Using PBEsol in VASP, candidates from 13 crystals of space group Imm2 are calculated one after the other until one has a formation energy within 0.05 eV/atom of -0.22 eV/atom. Known volumes per atom of the candidates, taken from earlier calculations:

```
candidate,volume per atom (Å³)
Al2Ga3As2P3,21.218
Ta3VWC5,10.446
In4Cu4SeS7,21.185
MgCdHgTe3,34.071
V2SeS,13.887
GeSb2Te3Se,30.064
Ge2SnTeS2,23.217
NaLaSn2O6,12.867
HfNbWN3,10.679
SrEuSi2Ge2,22.207
GaInBSb3,26.494
Cd4HgTe4S,32.247
Si4Ge5Pb,22.989
```

Earlier results for crystals of space group Imm2 show that those with a larger volume per atom mostly have a higher formation energy. This guides the choice among the candidates. The search starts with Al2Ga3As2P3, whose formation energy comes out at -0.41 eV/atom. Below target, so the next pick is Ge2SnTeS2, whose volume per atom, 23.217 Å³, is larger. Result: -0.23 eV/atom. Found it. This crystal meets the tolerance after two runs.